The pressure that gives MnPt3 (Cu3Au type) a chosen maximum atomic spin moment

At which pressure does MnPt3 (Cu3Au type) have a maximum atomic spin moment of 3.622 μB, to within 0.008 μB? We address this with PBEsol calculations in VASP. Only the settings 0, 3, 6 and 12 GPa were available for the runs.

We begin at 0 GPa. The result is 3.686 μB. Since the first setting lies at one end of the range, a result that is too high leaves only one side open. The search moves to 3 GPa. This run gives 3.665 μB. The last two runs suggest, on a straight line, a setting of about 9.1 GPa. The closest available choice is 12 GPa, which gives 3.606 μB. The target lies between the results at 3 GPa and 12 GPa. The next run is at 6 GPa, between them. It gives 3.645 μB. Neither 6 GPa nor 12 GPa gives a result within the tolerance. Their results lie on opposite sides of the target of 3.622 μB. The closest value is 3.606 μB, from 12 GPa. Linear interpolation between them gives approximately 9.5 GPa.